**Selection of a crystal with a target formation energy from crystals that contain aluminium**

Which of 8 crystals that contain aluminium has a formation energy of −0.5559 eV/atom, within 0.0200 eV/atom? The candidates are calculated one by one with PET-MAD-S 1.6 in UPET 0.3.1.

For each candidate, the volume per atom has been obtained in earlier calculations. These values are as follows.

| candidate | volume per atom (Å³) |
|---|---|
| Y2ScAlGa4N8 (C2/m) | 11.01 |
| AlGa4SbN6 (P3m1) | 12.24 |
| Al3As2P (Cmc2_1) | 22.13 |
| AlInSbP (Pmm2) | 27.23 |
| Al2GaIn2As5 (R3m) | 25.06 |
| Sc3Al2BN6 (Amm2) | 11.19 |
| AlIn2Sb2N (C2/m) | 24.66 |
| Al2In3P5 (R3m) | 23.56 |

In earlier results for crystals that contain aluminium, the volume per atom and the formation energy mostly rise together: a larger volume per atom goes with a higher formation energy. This is used to select candidates.

The search begins with Al2GaIn2As5, which gives −0.4600 eV/atom.

The result lies above the target. Moving to a smaller volume per atom, the next candidate is Al2In3P5, at 23.56 Å³, and it gives −0.4918 eV/atom.

A straight line through the last two results puts the target at a volume per atom of about 20.54 Å³. Of those left, Al3As2P comes nearest (22.13 Å³), and it gives −0.6459 eV/atom.

The search ends here without a match. Taken together with the guiding rule, the results so far place the volume per atom of the wanted crystal between 22.13 Å³ and 23.56 Å³, yet none of the untried candidates falls in this interval. The closest result, obtained after three runs, was that of Al2In3P5, at −0.4918 eV/atom.